### Determination of the biaxial strain in the (100) plane at which VP2O7 (P2_1) attains a given volume per atom

The question to be answered is at which biaxial strain in the (100) plane the volume per atom of VP2O7 (P2_1) reaches 13.02 Å³, within 0.05 Å³. It is answered by calculations with SevenNet-0 in SevenNet. It is assumed that runs are possible at -2.4, -1.2, 0, +1.2 and +2.4 % and at no other settings.

A first run is made at 0 %, and a value of 13.27 Å³ is obtained. The next setting is fixed by the observation that stretching a crystal usually gives it more volume. As the present value is too high, the run is made at −2.4 %. It gives 12.80 Å³. Drawing a straight line through the two most recent results places the target at about −1.3 %. The calculation is carried out at −1.2 %, the setting closest to this, giving 13.04 Å³. The required value, 13.02 Å³, is reproduced within the tolerance, and the search is concluded.